Using PBE in Quantum ESPRESSO, I searched for the strain along [110] under uniaxial stress at which ZrHfO4 (P-4m2) has a minimum direct gap of 4.111 eV, within 0.010 eV. The answer has to come from runs at 0, +1, +2 and +3 %, as I cannot run at any other setting.

The first run, at 0 %, gives 4.369 eV. The first run was at an extreme setting and gave a value that was too high. Only settings on one side of it remain, so I continued with +2 %, which gives 4.210 eV. The linear estimate from the last two runs is about +3.2 %. I used +3 %, the nearest setting available, and it gives 4.108 eV. I accepted this value, since it lies within the tolerance, and made no further runs.

The following table repeats each run described above, in the sequence in which it was made.

| strain (%) | minimum direct gap (eV) |
|---|---|
| 0 | 4.369 |
| 2 | 4.210 |
| 3 | 4.108 |